We search for the pressure at which the lattice parameter c of CoNiPt2Si2 (R3m) equals 18.57 Å within 0.06 Å, using r2SCAN in GPAW. Runs can only be done at 0, 5, 10 and 20 GPa. Nothing in between is available.

At 5 GPa, the first calculation yields 19.36 Å. The value so far is too high. Since pressure usually shortens the lattice parameters, the next run moves to 10 GPa, which gives 19.07 Å. The linear estimate from the last two runs puts the target near 18.6 GPa. We run at 20 GPa, the closest setting, and obtain 18.53 Å. That is close enough to the target of 18.57 Å, so the search stops here after three runs.